For KLiTa2O6 (C2), the aim is a mean nearest-neighbour distance of 2.0267 Å, within 0.0010 Å. The question is what biaxial strain in the (010) plane gets there, and PBEsol calculations in VASP 6.6.1 answer it. Runs are possible at -1, 0, +1 and +2 %, and at no other settings.

To begin with, a calculation at 0 % yields 2.0385 Å.
It is well established that stretching a crystal usually moves its atoms apart. Given that the current value is too high, −1 % is the natural next choice, and it yields 2.0272 Å.
This lands close enough to the target of 2.0267 Å, and the search stops there.